This section describes a search for the biaxial strain in the (110) plane that brings the volume per atom of Al4SbAs2P (I-4) to 24.238 Å³, within a tolerance of 0.040 Å³. All runs used PBEsol in VASP. The setting can take only the values 0, +0.8, +1.6 and +2.4 %, and no other values were available for the calculations.

At +2.4 %, the first calculation yields 24.513 Å³.

Our value is too high. We know that stretching a crystal usually gives it more volume, so the next setting to try is +0.8 %, and it yields 23.968 Å³.

A straight line through the last two runs reaches the target at about +1.59 %. The nearest available setting is +1.6 %, which gives 24.236 Å³.

With this, the target of 24.238 Å³ is met within the tolerance, and the search is finished after three runs.